This section locates the biaxial strain in the (001) plane at which the calculated mean nearest-neighbour distance of MgZn5O6 (Cm) equals 1.9871 Å, within 0.0010 Å. All runs use PBE in VASP. Calculations are available only at -3.6, -2.4, -1.2 and 0 %.

Starting from -3.6 %, the calculation gives 1.9710 Å. The value obtained so far is too low. It is known that stretching a crystal usually moves its atoms apart, so the search moves to -2.4 % and obtains 1.9790 Å.

Linear estimation from the two latest runs gives about -1.2 %. The nearest available setting is -1.2 %, which returns 1.9876 Å. The search is complete after three runs, since this value matches the target within the tolerance.

All runs described above are listed below in the order performed.

| strain (%) | mean nearest-neighbour distance (Å) |
|---|---|
| -3.6 | 1.9710 |
| -2.4 | 1.9790 |
| -1.2 | 1.9876 |